This search aimed to find, among 10 crystals that contain molybdenum, one whose minimum direct gap came within 0.050 eV of 2.288 eV. Each candidate was calculated in turn with PBEsol using CP2K. The crystal structures had been relaxed with rev-vdW-DF2 before these calculations were made.

Each candidate's mean atomic mass was available in advance and is shown in the table below.

```
candidate   structure  mean atomic mass (u)
WMoO6          Pmc2_1                    47
Mo2Te2SeS        P3m1                    93
WMoSe4          P-6m2                    99
WMoO4           P-6m2                    57
WMoTeSe3         P3m1                   107
WMo3Te5S3          Pm                   100
WMoS4           P-6m2                    68
WMo3O12            Pm                    41
WMoTe4           C2/m                   132
W2Mo2Te7Se       P3m1                   128
```

Among crystals that contain molybdenum, earlier results had shown that a higher mean atomic mass was mostly accompanied by a smaller minimum direct gap. I used this to choose the next candidate.

First, W2Mo2Te7Se was calculated, with a result of 0.821 eV. The value fell short of the target, and WMoO6, whose mean atomic mass of 47 u was lower, was calculated next. It gave 2.270 eV. This crystal therefore matched the target of 2.288 eV, and the search was complete after two runs.